This search determined the pressure at which the mean nearest-neighbour distance of CuAg5As2S8 (C2) equalled 2.323 Å within 0.001 Å, using SevenNet-0 in SevenNet 0.13.0. The runs were restricted to the following settings: 0, 0.5, 1, 1.5 and 2 GPa.

The run at 0 GPa came first and gave 2.341 Å.
It was known that pressure usually brings the atoms closer together. As the value was too high, 1 GPa was chosen next, and it gave 2.329 Å.
A linear estimate from the last two runs gave about 1.50 GPa, and the calculation was therefore made at 1.5 GPa, the nearest setting, yielding 2.323 Å.
This met the tolerance, and the search stopped after three runs.